Our task is to find the pressure at which Zr2SN2 (P6_3/mmc) has a mean nearest-neighbour distance of 2.255 Å, within 0.001 Å. We shall do this by running PET-MAD-S 1.6+D3(BJ) calculations in UPET. Each calculation has to use one of the settings listed here: 0, 1.5, 3 and 4.5 GPa.

At 0 GPa, the first run comes out at 2.267 Å. With the value currently too high, we can use the fact that pressure usually brings the atoms closer together. This points us to 1.5 GPa, which gives 2.261 Å. Fitting a straight line to the last two runs puts the target at about 3.0 GPa. Running at the nearest available setting, 3 GPa, we obtain 2.255 Å. This is near enough to 2.255 Å, so we stop after three runs.